Our target is a lattice parameter a of 3.890 Å for Pt2Se3S (P3m1), with a tolerance of 0.010 Å. The setting we vary is the share of Se replaced by Te, and each run uses LDA in SIESTA. Only the settings 0, 33.3, 66.7 and 100 % can be used for runs.

Our first setting is 0 %. The result is 3.693 Å. The first run used the setting at one end of the available range, and its result was too low. That leaves only the settings on one side, so the workflow moves on to 33.3 %, which gives 3.766 Å. A linear estimate based on the last two runs points to about 90 %. At 100 %, the closest setting available, we obtain 3.929 Å. The runs at 33.3 % and 100 % fall on either side of the target. At 66.7 %, which lies between them, the result is 3.855 Å. The target of 3.890 Å lies between the results for 66.7 % and 100 %, which are neighbouring settings, but neither result is within the tolerance. The closer of the two is 66.7 %, with 3.855 Å. A straight line between the two results reaches the target at about 82 %.